# Protocol: setting the density of HfO2 (Pnma) through the biaxial strain in the (001) plane

At which biaxial strain in the (001) plane does the density of HfO2 (Pnma) reach 12.238 g/cm³, within 0.030 g/cm³? This is answered by calculations with PBEsol in the unnamed plane-wave code. The possible settings for a run are limited to -2.4, -1.2, 0, +1.2 and +2.4 %, so the answer has to be found among these values.

At 0 %, the starting point, the calculation gives 11.902 g/cm³. The value so far is too low. Since stretching a crystal usually lowers its density, the next run moves to -1.2 %, which gives 12.072 g/cm³.

A straight line through the last two runs reaches the target at about -2.4 %. The nearest available setting is -2.4 %, which gives 12.246 g/cm³. The result lies close enough to the target of 12.238 g/cm³, and the search stops after three runs.